Task: find the share of Hg replaced by Cd at which the lattice parameter a of ZnHgS2 (Cm) reaches 6.9003 Å, within 0.0006 Å. Each run calculates the lattice parameter a with r2SCAN in VASP. Runs are possible only at 0, 33.3, 66.7 and 100 %.

The first run, at 0 %, gives 6.9089 Å. The value from the first run, made at an end of the range, is too high. The settings left all lie on one side. The next run uses 66.7 % and yields 6.9005 Å. This is within the tolerance, so the search ends.